Goal: find the pressure at which the lattice parameter b of LiC (Immm) reaches 4.736 Å, within 0.007 Å. Calculations with r2SCAN in VASP are used to answer this. We can run at 0, 2, 4 and 8 GPa, with nothing in between.

Starting point 0 GPa yields 4.815 Å. Result too high at this point. It is known that pressure usually shortens the lattice parameters. Following that, 4 GPa was tried and gave 4.738 Å. This meets the tolerance. Search finished.